Find the pressure at which CoHSe2 (Cmcm) has a volume per atom of 14.80 Å³, within 0.07 Å³. The runs use PBEsol in SIESTA. Runs are possible only at 0, 2.5, 5 and 10 GPa.

We begin at 0 GPa and obtain 16.24 Å³. The value is too high. We know that pressure lowers the volume per atom, so 5 GPa is the setting to try, and it yields 15.45 Å³. The last two runs, joined by a straight line, meet the target at about 9.1 GPa. At 10 GPa, the nearest setting, the result is 14.80 Å³. This matches 14.80 Å³ within the tolerance, which ends the search.